## Solving for the biaxial strain in the (010) plane at which Ti3CN2 (Immm) reaches a target volume per atom

We seek the biaxial strain in the (010) plane at which Ti3CN2 (Immm) has a volume per atom of 9.397 Å³, within 0.040 Å³. The calculations use r2SCAN in VASP. Only the following settings can be computed: -2.4, -1.2, 0, +1.2 and +2.4 %.

The search begins at 0 %. This gives 9.727 Å³.

The value so far is too high. We know that stretching a crystal usually gives it more volume. The next setting is therefore -2.4 %. It gives 9.371 Å³.

The result is close enough to 9.397 Å³. No further run is needed.